A crystal of specified minimum direct gap from crystals of space group C2/m

Which of 11 crystals of space group C2/m has a minimum direct gap of 0.702 eV, within 0.100 eV? The minimum direct gap is calculated with TPSS in VASP, one candidate at a time. Known mean atomic mass of the candidates:

\begin{tabular}{lr}
\hline
candidate & mean atomic mass (u) \\
\hline
Pb6SeS5 & 123.54 \\
In2Si2O7 & 36.16 \\
Cd2GeSn2O8 & 50.99 \\
Zn2GeSn2O8 & 43.75 \\
InAu7O4 & 129.80 \\
Ta2O5 & 63.13 \\
Ga2O3 & 37.49 \\
Mg2GeSn2O8 & 37.43 \\
Ga2Si2O7 & 27.96 \\
Al3InO6 & 29.18 \\
Si2Ge & 42.93 \\
\hline
\end{tabular}

Earlier results for crystals of space group C2/m show that a higher mean atomic mass mostly goes with a smaller minimum direct gap. This guides the choice among the candidates.

For Cd2GeSn2O8, the first candidate, the minimum direct gap is 0.827 eV. Since the value is too high, the search moves to a higher mean atomic mass: Ta2O5 (63.13 u), giving 3.427 eV. The result for Ta2O5 goes the wrong way, showing that mean atomic mass is not all that counts. The search continues. To bring the value down, InAu7O4 with a higher mean atomic mass (129.80 u) is calculated next: 0.672 eV. This crystal meets the target 0.702 eV within the tolerance and ends the search after three runs.